### Screening of crystals that contain gallium for a chosen band gap

Which of 12 crystals that contain gallium comes to a band gap of 1.884 eV, within 0.100 eV? Calculations with HSE03 in the unnamed plane-wave code, made one candidate at a time, answer this. I took the structures from an earlier relaxation with PBE. The search draws on the known mean atomic mass of each candidate, given in this table.

```json
[
  {"candidate": "Al2GaIn2P5", "structure": "Pm", "mean atomic mass (u)": 50.8},
  {"candidate": "GaInCu2O4", "structure": "P-6m2", "mean atomic mass (u)": 47.0},
  {"candidate": "Ga3InSb4", "structure": "R3m", "mean atomic mass (u)": 101.4},
  {"candidate": "AlGa2AsP2", "structure": "P3m1", "mean atomic mass (u)": 50.5},
  {"candidate": "ScAlGa2N4", "structure": "P-42m", "mean atomic mass (u)": 33.4},
  {"candidate": "ScGa3O6", "structure": "Cm", "mean atomic mass (u)": 35.0},
  {"candidate": "YAl3Ga2N6", "structure": "P3m1", "mean atomic mass (u)": 32.8},
  {"candidate": "Ga2S3", "structure": "R-3", "mean atomic mass (u)": 47.1},
  {"candidate": "GaAs", "structure": "zinc blende", "mean atomic mass (u)": 72.3},
  {"candidate": "Ga5As2P3", "structure": "R3m", "mean atomic mass (u)": 59.1},
  {"candidate": "Zn4GaInO7", "structure": "P6_3/mmc", "mean atomic mass (u)": 42.9},
  {"candidate": "Mn3GaN", "structure": "Pm-3m", "mean atomic mass (u)": 49.7}
]
```

Earlier results for crystals that contain gallium show that those with a higher mean atomic mass mostly have a smaller band gap, and I used this to guide the choice.

A first calculation for Ga3InSb4 gave 0.000 eV. The value was too low. GaAs has a lower mean atomic mass (72.3 u) and gave 0.861 eV. I estimated the required mean atomic mass at about 37.7 u with a straight line through the last two points. ScGa3O6, at 35.0 u, was the closest match left and gave 3.959 eV. A straight line through the last two results put the target at a mean atomic mass of about 60.0 u. Of the remaining candidates, Ga5As2P3 came nearest (59.1 u) and gave 1.584 eV. From the last two results, a linear estimate pointed to a mean atomic mass of about 56.1 u. Among the remaining candidates, Al2GaIn2P5 was closest, with 50.8 u, and its result was 1.882 eV. With this result inside the tolerance, this crystal is the one sought, found after five runs.